The question is at which biaxial strain in the (110) plane the band gap of CsCaCl3 (cubic perovskite) reaches 7.782 eV, within 0.010 eV. I answered it with G0W0@PBE calculations in ABINIT. The crystal structures had been relaxed beforehand with PBE, a different method from the one used here. I can only run it at -3, -1.5, 0, +1.5 and +3 %.

Starting at -1.5 %, I got 7.939 eV.

This is too high. I needed a second point to see the direction. At 0 % I get 7.776 eV.

This is close enough to 7.782 eV. The search ends after two runs.

An interpolation between the runs places exactly 7.782 eV near -0.06 %.